### Biaxial strain in the (001) plane needed for a given strain normal to the plane in Ba2VMnO6 (Pmm2)

Target for Ba2VMnO6 (Pmm2): strain normal to the plane of −2.4 %, tolerance 0.3 %. The setting varied is biaxial strain in the (001) plane. Calculations use PBEsol in the unnamed code. Only -3, -1.5, +1.5 and +3 % are open for calculation.

Starting at −3 %: 2.8 %. Current result: too high. Because a crystal that is stretched in a plane usually gets thinner across it, −1.5 % is the setting to try next. The run gives 1.2 %. A straight line through the last two runs reaches the target near +1.9 %. Nearest available setting +1.5 % gives −1.2 %. Drawing a line through the last two results gives about +3.0 %. At +3 % the result is −2.3 %. This is within tolerance of the target, so the search ends.